I searched for the share of Ti replaced by Zr at which the shear modulus of TiB2 (P6/mmm) comes to 243.07 GPa, with a tolerance of 0.40 GPa, running PBEsol in VASP 6.6.1. Runs are only possible at 0, 33.3, 66.7 and 100 %, so I'll stick to those.

At 33.3 % the first calculation gives 252.66 GPa. This is above the target, but one run isn't enough to know where to go, so the second run was at 66.7 %, giving 243.94 GPa. The last step helped but wasn't enough, so I went further to 100 %, which comes out at 242.99 GPa. Since this is within the tolerance, I ended the search here.